Which of 14 crystals with the Heusler structure reaches a maximum zone-centre phonon frequency without LO shift of 192.49 cm⁻¹, within 8.00 cm⁻¹? We answer this with PET-MAD-S 1.6 in UPET 0.3.1, calculating one candidate at a time.

We already know the mean atomic mass of every candidate, as the following table shows.

| candidate | mean atomic mass (u) |
|---|---|
| TiNbMo2 | 83.17 |
| ScAg2Au | 114.42 |
| Mg2CdAg | 67.22 |
| Zn2CuAu | 97.82 |
| Li2MgSn | 39.22 |
| AlRu2W | 103.24 |
| NbWMo2 | 117.16 |
| TiAlRu2 | 69.25 |
| TaCu2W | 122.97 |
| ScAuPb2 | 164.08 |
| AgRu2W | 123.46 |
| Ta2CdMo | 142.56 |
| CdAg2Sn | 111.72 |
| LiAg2Sb | 86.11 |

This trend holds for crystals with the Heusler structure in earlier results: as the mean atomic mass gets higher, the maximum zone-centre phonon frequency without LO shift mostly gets lower. It guides which candidate comes next.

AlRu2W comes first and gives a maximum zone-centre phonon frequency without LO shift of 291.52 cm⁻¹.

That is too high, so the next candidate has a higher mean atomic mass: Ta2CdMo, at 142.56 u. It gives 191.57 cm⁻¹.

This crystal reaches the target of 192.49 cm⁻¹ within the tolerance, and the search stops.